Calculations with PBE0 in VASP were run to find the biaxial strain in the (0001) plane that brought the band gap of InN (wurtzite) to 1.37 eV within 0.01 eV. The geometries used were taken from prior relaxations with PBEsol. No runs could be made outside the settings 0, +0.5, +1 and +1.5 %.

The starting point was 0 %. The result was 1.42 eV. The initial setting was at one end of the range, and the result was too high. All remaining candidates lay on one side of it. The next run used +0.5 % and gave 1.41 eV. The step had not gone far enough. Going on to +1.5 % gave 1.32 eV. By linear estimate from the two latest runs, the target lay near +0.94 %. The next run used +1 % and gave 1.37 eV. That value lay within the tolerance, and the search was closed.